## Setting the biaxial strain in the (111) plane to obtain a given minimum direct gap for ZnS (zinc blende)

The aim is to find the biaxial strain in the (111) plane that brings the minimum direct gap of ZnS (zinc blende) to 1.84 eV within 0.02 eV. We calculate this with PBEsol in FLEUR. We use crystal structures that were previously relaxed with PBE. We compute this quantity only at -2, -1, 0, +1 and +2 %.

Starting at 0 %, we obtain a value of 1.88 eV. This lies above the target, and one point cannot show how the value changes, so a second run follows at +2 %. It gives 1.66 eV.

We place the next run at +1 %, between 0 % and +2 %, whose results bracket the target, and obtain 1.77 eV. The search ends without a match. Setting 0 % gives the closest result, 1.88 eV, while the target of 1.84 eV falls between the values for 0 % and +1 %. Interpolating linearly, we estimate that the target corresponds to about +0.4 %.